Which biaxial strain in the (001) plane brings the density of states near the Fermi level of TaReMo2P4 (Pmm2) to 0.44 states/eV per atom, within 0.01 states/eV per atom? Calculations with PBE in VASP can answer this. Runs are possible at -2, -1, 0, +1 and +2 % and at no other settings.

At -1 %, the calculation gives 0.36 states/eV per atom. The value is below the target. Since one point does not indicate the direction, I tried -2 % next, which gave 0.35 states/eV per atom. That moved away from the target. Going in the opposite direction, to 0 %, gave 0.38 states/eV per atom. The direction was correct but the step too short, so I went on to +1 %, which gave 0.40 states/eV per atom. Linearly, the target would be reached at about +3.0 %. The nearest setting available is +2 %, and it yields 0.44 states/eV per atom. With the result inside the tolerance, the search stops at this point.